**Screening films with (001) faces that contain platinum by surface energy**

The aim is to find, among 10 films with (001) faces that contain platinum, a crystal whose surface energy is 1.7 J/m² within 0.1 J/m². We use EAM in LAMMPS 22 Jul 2025 and calculate one candidate at a time. For each candidate the mean nearest-neighbour distance is already known from earlier calculations:

```
candidate      crystal structure    film  mean nearest-neighbour distance (Å)
Ag2Pt3(001)                 C2/m  13.5 Å                                 2.72
Pd2Pt(001)                I4/mmm  17.8 Å                                 2.73
Pd2Pt3(001)                 C2/m  13.1 Å                                 2.71
CoNiPt(001)                 P2/m   6.4 Å                                 2.50
Au8Pt(001)                I4/mmm   4.1 Å                                 2.69
Pt2Mo(001)                  Immm  12.4 Å                                 2.68
AuPt3(001)                  C2/c   9.1 Å                                 2.76
Pt(001)                      fcc  11.9 Å                                 2.73
Co3Ni2Pt(001)           I4_1/amd   5.3 Å                                 2.54
Ni3CuPt2(001)               P2/m  12.5 Å                                 2.51
```

In earlier results for films with (001) faces that contain platinum, a larger mean nearest-neighbour distance usually came with a lower surface energy. The search makes use of this.

We start with Pt2Mo(001), which gives 2.3 J/m². This is too high, so we go to a crystal with a larger mean nearest-neighbour distance: AuPt3(001), whose mean nearest-neighbour distance is 2.76 Å. It gives 1.1 J/m². From the last two results, a linear estimate suggests a mean nearest-neighbour distance of about 2.72 Å. We take Ag2Pt3(001), the nearest remaining crystal at 2.72 Å, and get 1.5 J/m². Linear estimation from the last two results points to a mean nearest-neighbour distance of about 2.70 Å. Next is Pd2Pt3(001), closest at 2.71 Å, giving 2.0 J/m². To sum up the search: to reach 1.7 J/m², the wanted crystal would need a mean nearest-neighbour distance somewhere between 2.71 Å and 2.72 Å. This follows from the rule we used and from the results we already have. Among the candidates not yet tried, none has a mean nearest-neighbour distance in that range, so we end the search here. The best we reached was 1.5 J/m², for Ag2Pt3(001).